The question here is which share of Se replaced by S brings the formation energy of Ga2TeSe2 (I4_1md) to -0.6416 eV/atom, with a tolerance of 0.0020 eV/atom. The runs were done with HSE06 in VASP. Runs are possible only at the following settings: 0, 25, 50, 75 and 100 %.

We start at 100 % and obtain -0.6760 eV/atom. Since the first run already used a setting at the edge of the range and gave too low a value, only one direction is left. The run with 75 % gives -0.6640 eV/atom. A linear estimate from the last two runs puts the target near 28 %. We run at 25 %, the closest setting available, and get -0.6418 eV/atom. This meets the target of -0.6416 eV/atom within the tolerance, so no further runs are needed. In total the search took three runs.